Calculations with PET-OMAD-S in UPET 0.3.1 are carried out at several values of the share of Ba replaced by Pb until the volume per atom of BaTe (rock salt) lies within 0.400 Å³ of 37.936 Å³. Calculations are available at the following settings only: 0, 25, 50, 75 and 100 %.

The search begins at 0 %, which gives 41.865 Å³. At the extreme setting used first, the value was too high. This leaves only the settings on one side to be tried. The run at 25 % gives 39.930 Å³. A linear estimate from the last two results places the target near 51 %. The closest setting that can be used is 50 %, which yields 37.988 Å³. The result meets the target within the tolerance, and the search stops here, after three runs.